We searched 12 crystals of space group I-4m2 for a volume per atom of 21.67 Å³ within 0.70 Å³, calculating one candidate at a time with r2SCAN in VASP 6.6.1.

The mean atomic mass is already known for all candidates:

| candidate | mean atomic mass (u) |
|---|---|
| SiSn | 73.40 |
| Hf2NbAlN4 | 66.61 |
| Zr2SiSnO8 | 38.10 |
| YNbSiGeO8 | 34.21 |
| ZrSnO4 | 45.66 |
| ScNbSiGeO8 | 30.55 |
| ScGaIn2N4 | 50.04 |
| CdCu4O5 | 44.66 |
| GeBi2Se4 | 115.21 |
| In3AsP2 | 80.22 |
| RbMg2AsSe | 57.59 |
| LaNbSiGeO8 | 38.38 |

Earlier results for crystals of space group I-4m2 show that those with a higher mean atomic mass mostly have a larger volume per atom, which guides the choice.

We start with ZrSnO4, which gives 14.12 Å³. Below the target, hence Hf2NbAlN4 next, whose mean atomic mass of 66.61 u is higher. Result: 10.69 Å³. The result for Hf2NbAlN4 moved away from the target, against the rule of thumb, so the mean atomic mass is not all that counts. The search continues. Since the value is too low, we pick GeBi2Se4 with its higher mean atomic mass (115.21 u) and obtain 27.67 Å³. Since the value is too high, we pick In3AsP2 with its lower mean atomic mass (80.22 u) and obtain 26.62 Å³. Too high. Next is SiSn, with the lower mean atomic mass of 73.40 u, giving 21.55 Å³. That is within tolerance. This crystal is the one looked for, and the search ends.